Runs with HSE06@PBE in GPAW 26.7.0 are to find the number of layers at which the band gap of GeSe (Pnma) is 1.365 eV, within 0.009 eV. Relaxation of the structures was done earlier, with rev-vdW-DF2. Settings other than 1, 2, 3 and 4 layers cannot be run.

Start at 2 layers, giving 1.470 eV. Too high, and the direction is not yet known, so a second run at 4 layers: 1.312 eV. Between 2 layers and 4 layers the target is crossed. Next 3 layers, giving 1.361 eV. This lies within tolerance. No further runs are needed.

The runs are collected in the table below, earliest first.

```
layers  band gap (eV)
2               1.470
4               1.312
3               1.361
```